## Setting the lattice parameter a of ZnHgS2 (P3m1): a search over pressure

Calculations with SevenNet-l3i5+D3(BJ) in SevenNet determine the pressure at which ZnHgS2 (P3m1) has a lattice parameter a of 3.89 Å, to within 0.01 Å. Runs are available only at 0, 2, 4, 6 and 8 GPa.

First run, at 0 GPa: 3.97 Å. The result so far is too high, and pressure usually shortens the lattice parameters. This points to 2 GPa, which gives 3.93 Å. By a linear estimate the target lies at about 4.0 GPa. The next run is at the nearest available setting, 4 GPa: 3.89 Å. This is within tolerance. The search ends.